Among 13 crystals of two elements, we look for a density of 7.58 g/cm³, give or take 0.10 g/cm³. The candidates are calculated one after another using MS-PBEl in VASP.

For every candidate, the mean atomic mass is already known and listed here.

```
candidate           mean atomic mass (u)
AuGe4 (Ccce)                        97.5
NbS (I4_1md)                        62.5
SnO2 (fluorite)                     50.2
MnSi (CsCl type)                    41.5
ZnS (zinc blende)                   48.7
WO3 (P4/nmm)                        58.0
TiN (P6_3/mmc)                      30.9
V2Al (I4/mmm)                       43.0
V2In (I4/mmm)                       72.2
GaSb (zinc blende)                  95.7
NbB (rock salt)                     51.9
CeO2 (fluorite)                     57.4
V2Ga (I4/mmm)                       57.2
```

Earlier results give us a hint for crystals of two elements. Those whose mean atomic mass is higher mostly have a density that is higher, so we pick candidates with that in mind. The first candidate is V2Al, with a density of 5.02 g/cm³. That is too low, so the next candidate should have a higher mean atomic mass: V2In, with 72.2 u. It gives 7.52 g/cm³. This crystal is the one we were looking for, and the search stops here.